At which share of Se replaced by I does the gap between filled and empty levels of Sb2Se3 (sheet) come to 1.27 eV, within 0.04 eV? This is answered with calculations in VASP, using HSE06. The geometries come from an earlier relaxation with LDA, a separate method. The available settings are limited to 0, 5.56, 8.33 and 16.67 %.

At 8.33 %, the first run gives 0.79 eV.

The result is below the target. A single run gives no direction. So a second run follows at 0 %, and it gives 1.29 eV.

That meets the target of 1.27 eV. No further runs are needed.

Between the runs, the value would be exactly 1.27 eV at about 0.33 %, by interpolation.